Calculations with PBEsol, run in VASP, are made one candidate at a time to find which of 11 films with (001) faces reaches a work function of 4.43 eV, within 0.08 eV. The mean nearest-neighbour distance of each candidate is known from earlier calculations and is listed below.

| candidate | crystal structure | film | mean nearest-neighbour distance (Å) |
|---|---|---|---|
| Nb5Te4(001) | I4/m | 7.3 Å | 2.75 |
| CoNi2Si6(001) | Immm | 5.7 Å | 2.30 |
| Y(001) | fcc | 7.5 Å | 3.42 |
| CoNi3Si4(001) | – | 11 Å, Co at the surface | 2.25 |
| In(001) | I4/mmm | 4.5 Å | 3.30 |
| Li9Al4(001) | P-1 | 15.4 Å | 2.68 |
| LuS(001) | rock salt | 5.3 Å | 2.65 |
| CoSbS(001) | Pbca | 5.8 Å | 2.25 |
| RuSbTe(001) | P2_1/c | 9.1 Å | 2.53 |
| Zr3PbSb2(001) | – | 8 Å, Pb at the surface | 2.91 |
| CrFe2(001) | Fmmm | 11.8 Å | 2.39 |

Within films with (001) faces, those with a larger mean nearest-neighbour distance have mostly shown a smaller work function in earlier results, and this guides the search.

Calculating CoNi2Si6(001) first gives a work function of 5.04 eV.

The result lies above the target. The next candidate therefore has a larger mean nearest-neighbour distance: LuS(001), at 2.65 Å, which gives 2.72 eV.

Next comes CrFe2(001), whose mean nearest-neighbour distance of 2.39 Å is closest to the linear estimate of 2.39 Å. Its result is 4.83 eV.

A linear estimate from the last two results places the target near a mean nearest-neighbour distance of 2.44 Å. The closest remaining candidate is RuSbTe(001) (2.53 Å), which yields 4.65 eV.

No match was found. The expected mean nearest-neighbour distance lies between 2.53 Å and 2.65 Å, based on the results collected and on the rule that steered the search. None of the candidates not yet tried falls inside this interval. The one that came closest was RuSbTe(001), with 4.65 eV.